This workflow searches 10 crystals that contain copper for a basal-plane Drude plasma energy of 7.408 eV, accepting results within 0.200 eV. Each candidate is calculated in turn with PBEsol in GPAW. The Fermi velocity of each candidate is known from earlier calculations and is listed below.

| candidate | mean Fermi velocity (×10⁵ m/s) |
|---|---|
| CuAgPt (P3m1) | 8.6 |
| Ta2CuRu (I4/mmm) | 4.7 |
| ZnNiCu2 (P4/mmm) | 6.6 |
| AlNiCu2 (P4/mmm) | 5.6 |
| TiCu (P3m1) | 2.0 |
| Cu2PtRh (P4mm) | 2.9 |
| TaCo2Cu (P4/mmm) | 4.1 |
| GaCu (P3m1) | 9.1 |
| ZrAlCuAg (P4mm) | 4.4 |
| TaAlCuAg (P4mm) | 6.4 |

Earlier results for crystals that contain copper show that those with a higher Fermi velocity mostly have a higher basal-plane Drude plasma energy, and this guides the choice of the next candidate. We begin with ZrAlCuAg, which gives 4.987 eV. Too low. The next choice is ZnNiCu2, whose Fermi velocity of 6.6 ×10⁵ m/s is higher, and it yields 6.497 eV. A straight line through the last two results puts the target at a Fermi velocity of about 7.9 ×10⁵ m/s. Of the remaining candidates, CuAgPt comes closest (8.6 ×10⁵ m/s), and it gives 7.470 eV. This is the crystal the search was looking for, so it ends here.